### Reaching a set band gap in SiGeN2O (Cm) by varying the biaxial strain in the (100) plane

The question is which biaxial strain in the (100) plane gives SiGeN2O (Cm) a band gap of 3.920 eV, to within 0.009 eV. I answered it with LDA calculations in GPAW with local orbitals. The structures were relaxed with PBEsol beforehand. Runs are only available at -2.25, -1.5, -0.75 and 0 %.

A first run at 0 % gives 3.785 eV. -0.75 % comes next, because the first run sat at the limit of the settings and fell short, leaving only one side. It gives 3.860 eV.

A linear estimate from the last two runs points to about -1.35 %, so I ran the nearest setting, -1.5 %: 3.923 eV. This is within the tolerance, and the search is done.